## Selection from crystals that contain caesium by mean nearest-neighbour distance

From 12 crystals that contain caesium, a crystal with a mean nearest-neighbour distance of 3.5674 Å, within 0.0400 Å, is to be found. Candidates are calculated singly with vdW-DF-cx in SIESTA.

Each candidate is listed below together with its known mean atomic mass.

| candidate | structure | mean atomic mass (u) |
|---|---|---|
| Cs2SnCl6 | Fm-3m | 66 |
| CsAgF3 | I4/mcm | 60 |
| CsPbBr3 | cubic perovskite | 116 |
| CsF | CsCl type | 76 |
| CsRbCl2 | P-3m1 | 72 |
| CsPbCl3 | cubic perovskite | 89 |
| Cs5Br2Cl3 | Cmmm | 93 |
| CsNbS3 | cubic perovskite | 64 |
| CsNbO3 | P4mm | 55 |
| CsSnCl3 | cubic perovskite | 72 |
| CsNiCl3 | P6_3/mmc | 60 |
| CsSnBr3 | cubic perovskite | 98 |

The choice is guided by a trend seen in earlier results for crystals that contain caesium: the mean atomic mass and the mean nearest-neighbour distance mostly rise together.

1. The first candidate is CsSnCl3, with a mean nearest-neighbour distance of 3.0223 Å.
2. Too low. A higher mean atomic mass is chosen next, that of Cs5Br2Cl3 (93 u), which yields 3.5552 Å.

This crystal is therefore the one that was sought, and the search ends.